At what biaxial strain in the (010) plane does MgPdTe4 (P2_1/c) reach an in-plane stress of -0.8 GPa, to within 0.1 GPa? Calculations with PBEsol in VASP answer this. The runs are restricted to -1, -0.5, +0.5 and +1 %. No other settings can be used.

At -0.5 %, the first value obtained is -0.4 GPa.
As more stretching needs more tensile stress, and the result so far is too high, -1 % is tried next. It yields -0.8 GPa.
That is close enough to the target of -0.8 GPa, and the search stops after two runs.